We are looking for a crystal among 9 crystals that contain barium with a volume per atom of 27.110 Å³, give or take 0.500 Å³. Each candidate is calculated in turn with PBEsol in Quantum ESPRESSO. Known mean atomic mass of the candidates:

```
candidate	structure	mean atomic mass (u)
Ba2VSbN4	P4mm	63
Ba5Se4O	I4/mmm	102
BaMgTi2O6	R3m	35
BaLiGaP2	I-4m2	55
BaSrFe4P4	Cmmm	57
BaHf2O5	C2/m	72
Ba2NCl	R-3m	81
Ba2ZrTiO6	P4/mmm	51
BaHF	half-Heusler	52
```

Earlier results for crystals that contain barium show that those with a higher mean atomic mass mostly have a larger volume per atom. We use that to pick the next candidate. Our first calculation is for BaHf2O5. The result is 14.770 Å³. To bring the value up, we choose a crystal with a higher mean atomic mass, namely Ba5Se4O (102 u). The result is 32.781 Å³. To bring the value down, we choose a crystal with a lower mean atomic mass, namely Ba2NCl (81 u). The result is 26.957 Å³. This crystal meets the target of 27.110 Å³ within the tolerance, and the search ends.